Which of 13 crystals that contain aluminium has a formation energy of -0.8305 eV/atom, to within 0.0400 eV/atom? The formation energy is calculated with PBE in CP2K, one candidate at a time. Values of mean nearest-neighbour distance for the candidates come from earlier calculations and are given below.

<table>
<tr><th>candidate</th><th>structure</th><th>mean nearest-neighbour distance (Å)</th></tr>
<tr><td>AlW3</td><td>Fm-3m</td><td>2.731</td></tr>
<tr><td>AlCu</td><td>R-3m</td><td>2.617</td></tr>
<tr><td>AlNi2Sb</td><td>Pmn2_1</td><td>2.484</td></tr>
<tr><td>Sc2AlIn2N5</td><td>R3m</td><td>2.240</td></tr>
<tr><td>Al2In2Bi3P</td><td>Pmm2</td><td>2.658</td></tr>
<tr><td>Al5Ni4Pt</td><td>P4/mmm</td><td>2.525</td></tr>
<tr><td>VAlOs2</td><td>Heusler</td><td>2.606</td></tr>
<tr><td>Al3Ga2Sb2As3</td><td>Cm</td><td>2.535</td></tr>
<tr><td>TiAlCoPt</td><td>Pmmm</td><td>2.625</td></tr>
<tr><td>AlGaIn2As4</td><td>Cm</td><td>2.537</td></tr>
<tr><td>AlGaIn2SbAs3</td><td>R3m</td><td>2.570</td></tr>
<tr><td>Al2PtRh</td><td>P4/mmm</td><td>2.634</td></tr>
<tr><td>ScAl2BiO6</td><td>P-3m1</td><td>1.953</td></tr>
</table>

Earlier results suggest a rule for crystals that contain aluminium. Those with a larger mean nearest-neighbour distance mostly show a higher formation energy, and the next candidate is picked accordingly.

1. AlCu is calculated first and gives -0.1213 eV/atom.
2. Too high. The next candidate should have a smaller mean nearest-neighbour distance, so AlNi2Sb (2.484 Å) is tried. It gives -0.2492 eV/atom.
3. That is too high, so next comes a crystal with a smaller mean nearest-neighbour distance: Sc2AlIn2N5, at 2.240 Å. It gives -0.8451 eV/atom.

This is the crystal in question, and the search ends.